Which of 9 crystals of space group P6_3mc has a maximum zone-centre phonon frequency without LO shift of 330.75 cm⁻¹, within 30.00 cm⁻¹? We calculated the maximum zone-centre phonon frequency without LO shift with r2SCAN in the unnamed code, one candidate at a time. For each candidate, the mean nearest-neighbour distance is known from earlier calculations, as shown in the following table.

| candidate | mean nearest-neighbour distance (Å) |
|---|---|
| CuSeCN | 1.5082 |
| HfGeO4 | 1.7650 |
| TiSiC2 | 1.9154 |
| Zn2HgTe3 | 2.6817 |
| MgAuSn | 2.7491 |
| TiGeO4 | 1.7426 |
| Zn2CdTe3 | 2.6800 |
| HfSiC2 | 1.9479 |
| SiGe | 2.3971 |

We guided the choice by a trend seen in earlier results for crystals of space group P6_3mc. Those with a larger mean nearest-neighbour distance mostly show a lower maximum zone-centre phonon frequency without LO shift.

The first calculation, for TiGeO4, gives 1052.59 cm⁻¹. To lower the result, we chose SiGe, whose mean nearest-neighbour distance is larger (2.3971 Å). This gives 416.38 cm⁻¹. The result exceeds the target. Zn2CdTe3, with its larger mean nearest-neighbour distance of 2.6800 Å, gives 196.13 cm⁻¹. The search ended without a match. From the results so far and the search rule, the wanted crystal should have a mean nearest-neighbour distance between 2.3971 Å and 2.6800 Å. None of the untried candidates lies in this range. The closest result was that of SiGe, with 416.38 cm⁻¹.